We looked for the biaxial strain in the (001) plane that brings the volume per atom of Bi3SbPClO4 (Cm) to 19.8 Å³, with a tolerance of 0.1 Å³, using PBE in Quantum ESPRESSO 7.5. Only the settings -1.2, 0, +1.2 and +2.4 % were possible for the runs.

At −1.2 %, the result is 18.9 Å³. So far the value is too low. We know that stretching a crystal usually gives it more volume, so the next step was 0 %, which gave 19.2 Å³.

Drawing a straight line through the last two results puts the target near +2.4 %, so we ran the closest available setting, +2.4 %, and got 19.8 Å³. With 19.8 Å³ at +2.4 %, the target is met. Altogether this took three runs.

For reference, the following table collects every run described above in the order they were done.

```
strain (%)  volume per atom (Å³)
−1.2                        18.9
0                           19.2
2.4                         19.8
```